We want to find the pressure at which the lattice parameter a of RbAgI2 (P-3m1) reaches 4.35 Å, within 0.01 Å. To answer this, we run PBEsol calculations in VASP. The settings open to us are limited to 0, 1, 2, 3 and 4 GPa, so only these can be considered.

We start with 0 GPa and obtain 4.52 Å. We know that pressure usually shortens the lattice parameters. With the current value too high, this points to 1 GPa as the next setting, and the run there gives 4.46 Å. If we draw a straight line through the last two results, it meets the target near 2.8 GPa. We therefore run at 3 GPa, the closest available setting, and obtain 4.35 Å. This value is close enough to the target, so the search is finished.